# Matching a set effective electron mass across crystals of four elements

The search covers 14 crystals of four elements. Its aim is an effective electron mass of 0.518 mₑ, within 0.020 mₑ. Each step is one calculation with WC in SIESTA 5.4.2.

Earlier calculations give the minimum direct gap of each candidate. The table lists these values.

```json
[
  {"candidate": "La2SiGeO7 (Cm)", "minimum direct gap (eV)": 4.2},
  {"candidate": "Sr2ScNbO6 (Amm2)", "minimum direct gap (eV)": 1.4},
  {"candidate": "Mg2ZnCdO4 (R3m)", "minimum direct gap (eV)": 1.5},
  {"candidate": "NaZr2BiO6 (P4/mmm)", "minimum direct gap (eV)": 2.4},
  {"candidate": "Ga3CuP2Se2 (P-4m2)", "minimum direct gap (eV)": 0.4},
  {"candidate": "TiZn2PbO6 (R3)", "minimum direct gap (eV)": 1.3},
  {"candidate": "Cs2GeSnBr6 (P4/m)", "minimum direct gap (eV)": 0.4},
  {"candidate": "TiSnPb2O6 (R3m)", "minimum direct gap (eV)": 2.5},
  {"candidate": "Zn3Cd2Se2S3 (R3m)", "minimum direct gap (eV)": 0.8},
  {"candidate": "TaNbH2O6 (R-3)", "minimum direct gap (eV)": 2.6},
  {"candidate": "SrCaZr2O6 (Cmmm)", "minimum direct gap (eV)": 3.2},
  {"candidate": "BaSrPb2O6 (Imm2)", "minimum direct gap (eV)": 0.4},
  {"candidate": "Be2HgTe2Se (I-4m2)", "minimum direct gap (eV)": 0.8},
  {"candidate": "NaSc2AuO4 (C2/m)", "minimum direct gap (eV)": 2.8}
]
```

This search draws on earlier results for crystals of four elements. In those, the effective electron mass was mostly larger when the minimum direct gap was larger. The next candidate is chosen accordingly.

Candidate one is Zn3Cd2Se2S3. The calculated value is 0.110 mₑ.

A result that is too low calls for a larger minimum direct gap. The candidate NaSc2AuO4 has 2.8 eV. It yields 0.677 mₑ.

The last two results, joined by a straight line, suggest a minimum direct gap of about 2.2 eV. Among those left, NaZr2BiO6 (2.4 eV) is closest, and it gives 0.418 mₑ.

The linear estimate from the last two results is a minimum direct gap of roughly 2.6 eV. TaNbH2O6, with 2.6 eV, is the closest of those left, and its result is 0.528 mₑ.

This is the crystal sought. The search stops after four runs.